Which share of Pd replaced by Pt gives Ni4Pd (R-3m) a lattice parameter c of 10.50 Å? We accept any result within 0.01 Å. To find out, we run EAM calculations in LAMMPS. Keep in mind that only a few settings are available. They are 0, 33.3, 66.7 and 100 %.

Our starting point is 100 %. There the calculation gives 10.39 Å. A result that is too low at the outermost setting leaves only one direction open. The subsequent run therefore used 66.7 %, for which the value was 10.41 Å.

We moved in the right direction, but not far enough. The next run is further on, at 0 %. It gives 10.50 Å. We have hit the target within the tolerance. The search is over.